Question: at which biaxial strain in the (010) plane does the minimum direct gap of Zn4S3O (Cm) reach 0.393 eV, within 0.020 eV? We answer it with calculations using PBEsol in GPAW 26.7.0. The available settings are -2.4, -1.2, 0, +1.2 and +2.4 %. There are no runs at any other setting.

At 0 %, the result is 0.679 eV. That is too high, and one run does not tell us which way to go. So a second run at +1.2 %: it gives 0.547 eV. Draw a straight line through the last two points: it hits the target near +2.6 %. We take +2.4 %, the closest setting, and get 0.402 eV. This lies within the tolerance of the target, and the search is done.

Here are all the runs from above, in the order they were done.

| strain (%) | minimum direct gap (eV) |
|---|---|
| 0 | 0.679 |
| 1.2 | 0.547 |
| 2.4 | 0.402 |